The question is which share of Pb replaced by Al brings the mean nearest-neighbour distance of Pb (fcc) to 3.4502 Å, within 0.0400 Å. It is answered with PET-MAD-S 1.6 in UPET 0.3.1. Values are available at 0, 25, 50, 75 and 100 %. Other settings have no entries.

Run 1 is at 0 %. The result is 3.5364 Å. At the end setting of the first run, the value was too high. So the search can only move one way. 25 % comes next, with a result of 3.4387 Å. This matches the target of 3.4502 Å within the tolerance. The search stops after two runs.